We want to know at which share of Bi replaced by Sb the volume per atom of NaBiSe2 (Fd-3m) reaches 27.516 Å³, within 0.060 Å³. We answer this with MACE-MPA-0 calculations in MACE. Runs are available at 0, 25, 50, 75 and 100 % and at no other settings.

We begin at 75 % and obtain 26.710 Å³. That is below the target. To learn which way to go we need a second point, and at 50 % the result is 26.991 Å³. Drawing a straight line through the last two points puts the target near 3 %. We run the closest available setting, 0 %, and obtain 27.548 Å³. That is within the tolerance, and the search stops here, after three runs in total.